Goal: the pressure at which PaBa2YO6 (Fm-3m) has a volume per atom of 16.68 Å³, within 0.06 Å³. Calculations with PET-MAD-S 1.6 in UPET. Settings other than 0, 2.5, 5 and 10 GPa cannot be run.

Beginning at 0 GPa: 17.00 Å³.

The value is too high. Since pressure lowers the volume per atom, the next setting is 5 GPa, which gives 16.37 Å³.

By a linear estimate the target lies at about 2.5 GPa. Next run at 2.5 GPa, the nearest setting: 16.67 Å³.

This lies within tolerance. No further runs are needed.